### Identification of a crystal with a given density among crystals that contain tungsten

Calculations with PBE in VASP 6.6.1 are used to find, among 10 crystals that contain tungsten, one with a density of 10.5 g/cm³ within 0.3 g/cm³. Each calculation treats a single candidate.

The mean atomic mass of each candidate is already known and is listed in the following table.

```
candidate    structure  mean atomic mass (u)
Na4WGe3          Pm-3m                  61.7
WSe3            I4/mmm                 105.2
WO3             P4/nmm                  58.0
Al6W              Fmm2                  49.4
W2MoC4          I4/mmm                  73.1
WF                 R3m                 101.4
KRe3W            Pm-3m                 156.3
W2B2O            P-3m1                  81.1
CuW        zinc blende                 123.7
PtWSe4          P4/mmm                 115.8
```

For crystals that contain tungsten, previous calculations indicate that the density is mostly higher where the mean atomic mass is higher. The candidates are selected on this basis.

The first candidate is W2MoC4, whose density comes out as 8.1 g/cm³. Being below the target, the result points to a crystal with a higher mean atomic mass. For WF, with 101.4 u, the calculation gives 10.7 g/cm³. The crystal sought has thereby been found, after two runs in total.